# A screen of crystals that contain sulfur for a chosen maximum zone-centre phonon frequency without LO shift

Goal: a maximum zone-centre phonon frequency without LO shift of 242.83 cm⁻¹, within 10.00 cm⁻¹. Candidates: 10 crystals that contain sulfur. Method: MACE-MPA-0 in MACE 0.3.16, one candidate per run.

Each candidate has a known mean atomic mass, as follows:

| candidate | mean atomic mass (u) |
|---|---|
| Cd3TeSeS (P3m1) | 96 |
| NaLaSO (P4/nmm) | 52 |
| Li6CS (P-6m2) | 11 |
| BiSbS2O2 (Cmmm) | 71 |
| Zn5SeS4 (R3m) | 53 |
| NaCrS2 (R-3m) | 35 |
| CoAuAs2S2 (P2_1) | 78 |
| Si2GeS6 (C222) | 36 |
| Cd4SnS5 (R-3m) | 73 |
| CoPtSeS (P-6m2) | 91 |

For crystals that contain sulfur, a higher mean atomic mass mostly means a lower maximum zone-centre phonon frequency without LO shift. We use this to choose the next candidate.

We start with CoPtSeS. The result is 209.90 cm⁻¹. Since the result is too low, we choose a crystal with a lower mean atomic mass. This is Cd4SnS5, at 73 u. Its result is 249.42 cm⁻¹. That matches the target. The search stops here.